The aim is to find the pressure at which the lattice parameter a of HfTaSnS6 (P3m1) reaches 3.5031 Å, within 0.0030 Å. This is determined by a series of PBE+D3(BJ) calculations in VASP. Within this study, a crystal can be evaluated at 0, 1, 2, 3 and 4 GPa only.

The initial setting is 3 GPa. This gives 3.4908 Å.
So far the value is too low. It is known that pressure usually shortens the lattice parameters. The search therefore moves to 2 GPa, and the result is 3.5037 Å.
This value satisfies the tolerance, and the search therefore ends.
Interpolating between the calculated points, the setting for exactly 3.5031 Å is estimated at about 2.05 GPa.